Here we look for a biaxial strain in the (001) plane that brings the mean nearest-neighbour distance of CaLi2GeO4 (I-42m) to 1.864 Å. The tolerance is 0.001 Å. The runs use rigid-ion Morse in LAMMPS. Pick from -1.5, -1, -0.5 and 0 %. Those are the only settings we can run.

At 0 %, the first run gives 1.872 Å. The last value was too high. Since stretching a crystal usually moves its atoms apart, the right move is toward −0.5 %. The result there is 1.868 Å. A straight line through the last two points meets the target at roughly −1.00 %. So we try −1 % next. The result is 1.864 Å. That is within the tolerance, so the search stops here.